## Screening crystals of three elements for a given density

The aim is to find, among 13 crystals of three elements, one with a density of 6.154 g/cm³, within 0.100 g/cm³. Candidates are calculated one after the other with PBE in VASP.

Known beforehand for all candidates is the mean atomic mass, given here:

```
candidate         mean atomic mass (u)
Mg3PtN (Pm-3m)                    56.4
Ga2SnO2 (I4/mmm)                  58.0
Li3B2H9 (P-3m1)                    3.7
InSbO2 (Pma2)                     67.1
NaBe6Hg (Fm-3m)                   34.7
ZnNi2O5 (P3m1)                    32.8
ZnGa2O2 (P6/mmm)                  47.4
Nd2RhSb2 (P-3m1)                 127.0
Al3Te3H (Pm-3m)                   66.4
PdGe3O4 (Im-3m)                   48.5
Ga3InN4 (P3m1)                    47.5
Ge2TeO3 (P-4m2)                   53.5
MgCd2Te3 (P-3m1)                 105.3
```

The search is guided by earlier results for crystals of three elements, in which a higher mean atomic mass mostly came with a higher density.

Run 1: Ge2TeO3, with a density of 5.451 g/cm³.

Below target, so the next candidate is InSbO2, with a higher mean atomic mass of 67.1 u. It gives 5.222 g/cm³.

Contrary to the rule of thumb, InSbO2 lies further from the target. Factors other than the mean atomic mass play a part. The search goes on. Since the value is below the target, the search moves to a higher mean atomic mass. MgCd2Te3, at 105.3 u, yields 6.182 g/cm³.

This matches 6.154 g/cm³ within the tolerance. The search ends here.